This search targets a maximum zone-centre phonon frequency without LO shift of 317 cm⁻¹ (within 1 cm⁻¹) for Al2GaSb3 (P3m1), varying the biaxial strain in the (10-10) plane. All runs use PBEsol in the unnamed plane-wave code. Runs can be performed at 0, +0.8, +1.6 and +2.4 %, but not at any intermediate setting.

At 0 %, the first result is 322 cm⁻¹.

A value that is too high at an end setting leaves only one direction open. Moving that way, we try +1.6 % next and find 312 cm⁻¹.

The last two runs suggest, on a straight line, a setting of about +0.80 %. We use +0.8 % and get 317 cm⁻¹.

This matches the target of 317 cm⁻¹ within the tolerance, so the search ends.